Tuning the band gap of PbTe (rock salt) by varying the biaxial strain in the (001) plane

Goal: the biaxial strain in the (001) plane at which PbTe (rock salt) has a band gap of 0.599 eV, within 0.009 eV. Calculations with PBEsol in VASP. Choice of setting is restricted to -2, -1, 0, +1 and +2 %.

The first setting, -2 %, gives 0.533 eV.

Too low at the first run, which used the outermost setting. The next run therefore uses 0 % and gives 0.650 eV.

The last two points, joined by a straight line, give about -0.9 %. Closest available is -1 %, giving 0.600 eV.

The target of 0.599 eV is met within tolerance, so the search stops here.